The aim was to find the isotropic strain for which Ta (bcc) has a pressure of 3 GPa, to a tolerance of 1 GPa. Calculations were carried out with PBE in the unnamed plane-wave code. Runs are available at -3, -2.5, -2, -1.5, -1, -0.5, +0.5, +1, +1.5, +2, +2.5 and +3 % and at no other settings.

The search started at −1.5 %, where the value obtained was 10 GPa. The current result was too high, and given that compressing the lattice raises the pressure, the appropriate next setting was +0.5 %. This run returned −3 GPa. From a linear estimate through the last two runs, the target should be reached at roughly −0.42 %. At −0.5 %, the closest accessible setting, the value was 3 GPa. With this value inside the tolerance, the search was concluded.